Question: at which strain along [1-100] under uniaxial stress does the density of TaNbP2 (P-6m2) reach 8.849 g/cm³, within 0.006 g/cm³? Calculations with PBE in the unnamed plane-wave code answer it. Runs are possible only at -3, -2, -1 and 0 %.

Starting at 0 %, the calculation returns 8.721 g/cm³. The current result is too low. It is known that stretching a crystal usually lowers its density. This points to −2 %, which gives 8.806 g/cm³. A straight line through the last two runs reaches the target near −3.0 %. The nearest available setting is −3 %, which gives 8.849 g/cm³. With this result inside the tolerance, the search ends. It takes three runs in all.